Target: a band gap of 3.529 eV, within 0.080 eV, among 10 crystals of space group Immm that contain oxygen. Calculations are PBE in GPAW, one candidate per run. Here is the mean nearest-neighbour distance of each candidate, as known from earlier work:

| candidate | mean nearest-neighbour distance (Å) |
|---|---|
| SiSn3O8 | 1.9236 |
| Zr2NbO6 | 2.1791 |
| HfSiGe2O8 | 1.8709 |
| HfSi3O8 | 1.8254 |
| CsO | 2.2428 |
| ZrSiGe2O8 | 1.8708 |
| Na2NiO2 | 2.0770 |
| Na2CuO2 | 2.1338 |
| TiGe3O8 | 1.9125 |
| Ge3PbO8 | 1.9340 |

Among crystals of space group Immm that contain oxygen, a larger mean nearest-neighbour distance has mostly gone with a smaller band gap in earlier results, so I let that guide the choice. Candidate 1 is HfSiGe2O8. Result: 2.007 eV. Too low. I moved to HfSi3O8, whose mean nearest-neighbour distance is smaller (1.8254 Å), and got 3.572 eV. Close enough to 3.529 eV. This is the one.